Search over biaxial strain in the (0001) plane for a chosen basal-plane product of resistivity and mean free path of Ru (hcp)

We want the biaxial strain in the (0001) plane at which Ru (hcp) has a basal-plane product of resistivity and mean free path of 5.08 ×10⁻¹⁶ Ω m², to within 0.02 ×10⁻¹⁶ Ω m². To find it we run PBE in VASP at several settings. The setup allows runs at -3, -2, -1 and 0 % and at nothing in between.

Our first setting is 0 %. It gives 5.21 ×10⁻¹⁶ Ω m². With the first run at an end of the range and its value too high, there is just one side left to search. Next in line is -1 %, giving 5.08 ×10⁻¹⁶ Ω m². That is close enough to 5.08 ×10⁻¹⁶ Ω m² to count, so the search ends after two runs.